# Search over share of Cl replaced by Br for the target band gap of ZrHfCl8 (P2)

Runs with PW91 in Quantum ESPRESSO determine at which share of Cl replaced by Br the band gap of ZrHfCl8 (P2) equals 3.182 eV, within 0.040 eV. Before these calculations, we relax all crystal structures with PBE+D3(BJ). The search is limited to the settings 0, 25, 50, 75 and 100 %.

We start at 50 % and obtain 2.895 eV.

The value lies below the target. A single run gives no direction, so we try 0 % next and obtain 3.587 eV.

A straight line through the last two runs reaches the target at about 29 %. The nearest available setting is 25 %, which gives 3.199 eV.

The result matches the target of 3.182 eV within the tolerance, and the search stops after three runs.